## Finding a crystal of the required density among crystals that contain cobalt

Aim: find among 12 crystals that contain cobalt one whose density is 5.55 g/cm³, within 0.20 g/cm³. Candidates are run one by one with PBEsol in VASP. Each candidate's mean atomic mass is already on hand and is given in the table below.

```
candidate      structure  mean atomic mass (u)
Co3Ni               Imm2                    59
Al2CoPt             P2_1                    77
Co2NiSi6            Cmcm                    38
Co3PtRu2Si3         Amm2                    73
CoNi2PdSi2Ge2       Pmm2                    61
Co3Pd             P4/mmm                    71
CoNiPd2Si8          Pmmm                    46
CoNi2Cu2Pt          P3m1                    83
CoNi2           fluorite                    59
AlCoRh              P3m1                    63
TiTaCo6           P4/mmm                    73
Al3CoRu2           P-3m1                    57
```

For crystals that contain cobalt, earlier data show a higher density mostly accompanying a higher mean atomic mass. That trend informs which candidate comes next. Starting with Co2NiSi6: 5.06 g/cm³. Too low. Moving to a higher mean atomic mass, we try CoNiPd2Si8 (46 u), which gives 5.42 g/cm³. This is the crystal we were looking for, so the search stops here.